Using PBEsol in VASP 6.6.1, we look for the share of Zn replaced by Cd at which the Young's modulus of ZnS (zinc blende) equals 67 GPa to within 2 GPa. We can run the calculation at 0, 25, 50, 75 and 100 %, and at no other setting.

We start at 0 % and obtain 90 GPa.

Because the first run already sat at the end of the range and came out too high, every remaining setting lies on one side of it. We therefore continued with 50 % and obtained 66 GPa.

This is within the tolerance, so the search ends here.